**Finding the pressure that gives Al3Cu3Ag2 (C2/m) a chosen mean nearest-neighbour distance**

At what pressure does the mean nearest-neighbour distance of Al3Cu3Ag2 (C2/m) come to 2.515 Å, give or take 0.002 Å? This search answers the question with PBEsol calculations run in SIESTA 5.4.2. Runs are available at 0, 2, 4 and 6 GPa and at no other settings.

The first run, at 4 GPa, gives 2.526 Å.

The value obtained so far is too high. Since pressure usually brings the atoms closer together, the next run uses 6 GPa, which gives 2.516 Å. The result is close enough to the target of 2.515 Å, and no further runs are needed.